Problem: at which strain along [110] under uniaxial stress does the volume per atom of SiO2 (rutile) reach 7.78 Å³, to within 0.01 Å³? We answer this with LDA calculations in VASP. Keep in mind that calculations are available only at -2, -1, 0, +1 and +2 %, so the answer has to be one of these settings.

The first run, at +2 %, gives 7.84 Å³. So far the result is too high. Recall that stretching a crystal usually gives it more volume. Following that, we try +1 % next and obtain 7.78 Å³. The target is met within the tolerance, and the search is complete.